## How the share of Se replaced by S sets the mean nearest-neighbour distance of ZrHfSe4 (single layer)

Our aim is a mean nearest-neighbour distance of 2.6158 Å for ZrHfSe4 (single layer), within 0.0200 Å, by choosing the share of Se replaced by S. We find the right setting through PBEsol calculations done with VASP 6.6.1. For this question, results are available only for 0, 37.5, 62.5, 75 and 100 %.

At 37.5 %, the first calculation yields 2.5787 Å. The value is below the target. With only one run we cannot yet tell the direction, so we try 0 % next, which gives 2.6578 Å. The search ends without a matching setting. The settings 0 % and 37.5 % are neighbours, and the target of 2.6158 Å lies between their results, but neither result falls within the tolerance. The closer of the two is 37.5 %, with 2.5787 Å. A straight line between the two results would reach the target at about 20 %.